### Finding a target band gap for ZnCdO2 (P3m1) by varying the thickness of a film with (11-20) faces

Using PBEsol in CP2K, we calculate the band gap of ZnCdO2 (P3m1) at several settings of the thickness of a film with (11-20) faces, looking for the one that gives 0.73 eV within 0.02 eV. Runs are available at 5.1, 6.8, 8.4 and 10.1 Å and at no other settings.

The first run, at 5.1 Å, gives 1.13 eV.

The value from the first run, made at the end of the range, is too high. The remaining settings all lie on one side, so 6.8 Å comes next. It yields 0.90 eV.

We are closer but not there yet. A run further on, at 10.1 Å, gives 0.63 eV.

Since 6.8 Å and 10.1 Å bracket the target, the next run goes in between, at 8.4 Å. The result is 0.73 eV.

This lies within the tolerance, so we are done.